## Electronic permittivity of MoSeS (R3m) as a function of strain along [11-20] under uniaxial stress

MoSeS (R3m): vary strain along [11-20] under uniaxial stress until the electronic permittivity is 14.03 (tolerance 0.01). Calculated with PBE+D3(BJ) using VASP. Runs are available only at -2, -1, 0 and +1 %.

First run at 0 % gives 14.09. Value too high. Probe at -1 % to find the direction: 14.03. The result is close enough to 14.03. Search ends.